**Biaxial strain in the (0001) plane as a route to a target in-plane stress in PtWS4 (P-6m2)**

For PtWS4 (P-6m2), we seek the biaxial strain in the (0001) plane at which the in-plane stress comes to 1.900 GPa within 0.400 GPa, using PBE+D3(BJ) calculations in VASP. Calculations are available only at -2, -1, +1 and +2 %, so the answer must be chosen from these settings.

The first run, at +2 %, gives 3.696 GPa. Because more stretching needs more tensile stress, a value that is too high calls for a move to -1 %. That setting gives -1.805 GPa. A straight line through the last two runs reaches the target near +1.0 %. The nearest available setting, +1 %, gives 1.862 GPa. The search thus ends at +1 %, with 1.862 GPa after three runs.

The following table summarizes every run in the sequence in which it was carried out.

| strain (%) | in-plane stress (GPa) |
|---|---|
| 2 | 3.696 |
| -1 | -1.805 |
| 1 | 1.862 |